### Screening germanium-doped crystals by substitution energy

A substitution energy of 0.789 eV, within 0.040 eV, is wanted from one of 9 germanium-doped crystals. Calculations with PBE in the unnamed plane-wave code test the candidates one after another.

The table below shows the change in volume per atom of each candidate, as found in earlier calculations.

\begin{tabular}{lrrr}
\hline
candidate & crystal structure & defect & change in volume (\%) \\
\hline
InAg6Sn & Pmm2 & Ge-doped, cell of 32 atoms & -0.90 \\
Ga4Bi3Sb & I4mm & Ge-doped, cell of 32 atoms & -1.33 \\
Ca2In2O5 & Ima2 & Ge-doped, cell of 36 atoms & -0.38 \\
TiTaAl2 & P2/m & Ge-doped, cell of 36 atoms & -0.08 \\
AlGa2In2Sb5 & R3m & Ge-doped, cell of 40 atoms & 0.59 \\
Al3Cu2 & P-3m1 & Ge-doped, +1.6\% biaxial strain in the (0001) plane, cell of 45 atoms & 0.42 \\
Li5Al4 & C2/m & Ge-doped, cell of 72 atoms & -0.22 \\
Ga3As2P & P3m1 & Ge-doped, +0.5\% biaxial strain in the (0001) plane, cell of 24 atoms & 0.69 \\
Nb3Al8 & C2/m & Ge-doped, cell of 33 atoms & 0.05 \\
\hline
\end{tabular}

For germanium-doped crystals, earlier results show that a larger change in volume per atom mostly goes with a higher substitution energy. This guides the choice. Ge-doped TiTaAl2 is tried first. Its substitution energy is −0.167 eV. This lies below the target. We move to a larger change in volume per atom and pick Ge-doped Ga3As2P (0.69 %). It gives 1.324 eV. The last two results, joined by a straight line, point to a change in volume per atom of about 0.41 %. Nearest among the remaining crystals is Ge-doped Al3Cu2, with 0.42 %. Its result is 0.731 eV. A linear estimate from the last two points gives a change in volume per atom of about 0.45 %. Of those left, Ge-doped AlGa2In2Sb5 comes nearest, with 0.59 %. It gives 0.766 eV. Ge-doped AlGa2In2Sb5 gives 0.766 eV, close enough to 0.789 eV. The search ends after four runs.